## Finding a crystal with a target electron affinity among films that contain aluminium

We search 12 films that contain aluminium for an electron affinity of 3.217 eV, within 0.080 eV, and calculate the electron affinity for one candidate at a time with AM05 in SIESTA 5.4.2. We first relax all structures with PBEsol and then carry out the calculations on them. The table below lists the band gap for each candidate, taken from earlier calculations.

| candidate | crystal structure | film | band gap (eV) |
|---|---|---|---|
| Al3GaO6(0001) | – | 9 Å, Ga at the surface | 4.09 |
| AlGaB2N4(11-20) | P3m1 | 4.3 Å | 1.56 |
| Ga3AlN4(11-20) | P3m1 | 4.7 Å | 1.54 |
| Al2GaIn2As5(11-20) | R3m | 8.3 Å | 1.16 |
| AlP(10-10) | wurtzite | 10.0 Å | 1.76 |
| AlGaIn3P5(010) | Cm | 8.1 Å | 1.29 |
| LiAlH4(110) | P-43m | 11.3 Å | 3.68 |
| AlGa2In2As5(11-20) | R3m | 4.1 Å | 1.73 |
| AlInP2(11-20) | R3m | 6.0 Å | 0.53 |
| AlSb(10-10) | wurtzite | 11.3 Å | 1.06 |
| Al2O3(0001) | – | 9 Å, Al at the surface | 5.06 |
| Al2GaP2N(100) | Imm2 | 9.0 Å | 0.81 |

To choose the next candidate, I rely on earlier results for films that contain aluminium: those with a larger band gap mostly have a smaller electron affinity.

For the first candidate, AlSb(10-10), we obtain 3.604 eV. Since the last value is too high, the next candidate is AlGa2In2As5(11-20), with a larger band gap of 1.73 eV. We obtain 3.421 eV. Because the result is too high, we move to a larger band gap and choose AlP(10-10) (1.76 eV). Its result is 3.722 eV. The result for AlP(10-10) moves away from the target, against the rule of thumb, so the band gap is not all that counts. We continue the search. To bring the result down, we look for a crystal with a larger band gap. LiAlH4(110), at 3.68 eV, gives 3.189 eV. This matches 3.217 eV within the tolerance, so the search ends here after four runs.